Finding a crystal with a given band gap among crystals of space group I-43d

We had 8 crystals of space group I-43d and wanted one with a band gap of 1.348 eV, give or take 0.100 eV. Each candidate took its own LDA calculation in CP2K, one after the other.

From earlier calculations we already had the volume per atom of each candidate, listed below.

```json
[
  {"candidate": "Si3Bi4O12", "volume per atom (Å³)": 13.92},
  {"candidate": "Si3Sb4O12", "volume per atom (Å³)": 13.56},
  {"candidate": "Zr3N4", "volume per atom (Å³)": 15.25},
  {"candidate": "Sn3N4", "volume per atom (Å³)": 14.30},
  {"candidate": "Si3N4", "volume per atom (Å³)": 9.41},
  {"candidate": "Ge3N4", "volume per atom (Å³)": 10.88},
  {"candidate": "In4Si3O12", "volume per atom (Å³)": 11.91},
  {"candidate": "Ga", "volume per atom (Å³)": 17.32}
]
```

The choice was guided by earlier results for crystals of space group I-43d, where those with a larger volume per atom mostly had a smaller band gap.

We picked Si3Sb4O12 to start with, and it came out at 3.818 eV. To bring the value down, the next pick had a larger volume per atom. It was Ga, whose volume per atom was 17.32 Å³, and the result was 0.000 eV. The linear estimate from the last two results gave a volume per atom of about 15.99 Å³ for the target. Nearest among the rest was Zr3N4, at 15.25 Å³, with a result of 1.383 eV. So this was the crystal we had been looking for.